Question: which thickness of a film with (001) faces gives FeSi (P2_13) a mean nearest-neighbour distance of 2.3069 Å, to within 0.0010 Å? Runs with UPET at the PET-OMat-S level settle it. Runs are available only at 6.7, 11.1, 15.6 and 20 Å.

First result: 2.2931 Å, at 11.1 Å. This falls short of the target, but a single run cannot show the direction. At 6.7 Å, the second run yields 2.3072 Å. The target, 2.3069 Å, is met within tolerance, and the search ends.